We screen 13 crystals that contain aluminium for a volume per atom of 12.8 Å³, with a tolerance of 0.6 Å³. Each calculation uses PBEsol in VASP and treats a single candidate.

The following table gives the known mean atomic mass for all candidates.

```json
[
  {"candidate": "AlCoRh (Pmmm)", "mean atomic mass (u)": 63},
  {"candidate": "Sc2Al2InN5 (C2/m)", "mean atomic mass (u)": 33},
  {"candidate": "Al2GaIn9N12 (P31m)", "mean atomic mass (u)": 55},
  {"candidate": "CaAlCuSb2 (P3m1)", "mean atomic mass (u)": 75},
  {"candidate": "AlFe2Co4Si (P4/nmm)", "mean atomic mass (u)": 50},
  {"candidate": "Al4Co2NiIr (P4/mmm)", "mean atomic mass (u)": 60},
  {"candidate": "Al2In3As5 (I-4m2)", "mean atomic mass (u)": 77},
  {"candidate": "Al2Cu2TeS3 (C2)", "mean atomic mass (u)": 51},
  {"candidate": "Al2CoNi (Cm)", "mean atomic mass (u)": 43},
  {"candidate": "AlAg3 (Cu3Au type)", "mean atomic mass (u)": 88},
  {"candidate": "Al4CoNiPd2 (I4mm)", "mean atomic mass (u)": 55},
  {"candidate": "Al3GaB2N6 (P3m1)", "mean atomic mass (u)": 21},
  {"candidate": "Al2NiCu (Imm2)", "mean atomic mass (u)": 44}
]
```

In earlier results for crystals that contain aluminium, a higher mean atomic mass usually accompanies a larger volume per atom. Candidates are chosen with this in mind. The search begins with Sc2Al2InN5. Its volume per atom is 10.4 Å³. This falls short of the target. The next candidate has a higher mean atomic mass. We choose Al2CoNi, with 43 u, which yields 11.8 Å³. A linear estimate from the last two results suggests a mean atomic mass near 50 u. The closest remaining candidate is AlFe2Co4Si, with 50 u. Its result is 10.9 Å³. AlFe2Co4Si does not follow the trend. Its result moves away from the target, so the mean atomic mass is not the sole guide. The search goes on. Since the value is below the target, we try Al4CoNiPd2, with a higher mean atomic mass of 55 u. This gives 12.9 Å³. Al4CoNiPd2 gives 12.9 Å³. This satisfies the target of 12.8 Å³.